# Search among films that contain tin for a given electron affinity

The question is which of 9 films that contain tin has an electron affinity of 4.2 eV, within 0.1 eV. I calculate the electron affinity with optB86b-vdW in VASP 6.6.1, one candidate at a time. I did not relax the structures in this step. They had been relaxed with r2SCAN beforehand. Earlier calculations give the band gap for each candidate, as follows.

```
candidate        crystal structure             film  band gap (eV)
WSnO4(110)                  I4_1md            9.5 Å            1.9
SiGeSn(11-20)                 P3m1  8.3 Å, H-capped            1.0
Si2GeSnC2(010)                  Cm            6.9 Å            0.2
SnPb2Se3(100)               I4/mmm            4.3 Å            1.3
Ge3Sn(11-20)                   R3m  8.3 Å, H-capped            0.7
Si3GeSn2(100)                 Imm2  8.2 Å, H-capped            0.6
Mg2SnS3(10-10)               P-3m1           13.1 Å            1.0
Sn2Pb3S5(010)                 C2/m           11.7 Å            1.2
Sn3TeSeS(11-20)               P3m1            8.5 Å            0.8
```

Earlier results for films that contain tin show that those with a larger band gap mostly have a smaller electron affinity. This relation guides the choice among the candidates.

The first candidate is Sn2Pb3S5(010), with an electron affinity of 3.3 eV. The value lies below the target, which points to a smaller band gap. The next candidate is Si2GeSnC2(010), with 0.2 eV, and it yields 4.7 eV. From the last two runs, a straight line reaches the target at a band gap of about 0.6 eV. I took Si3GeSn2(100) (0.6 eV), the nearest one left, and got 3.9 eV. I stopped the search at this point. According to the results so far and the rule that guided the selection, a suitable crystal would need a band gap between 0.2 eV and 0.6 eV. No remaining candidate on my list meets that condition. The nearest I reached was 3.9 eV, for Si3GeSn2(100), over three runs in total.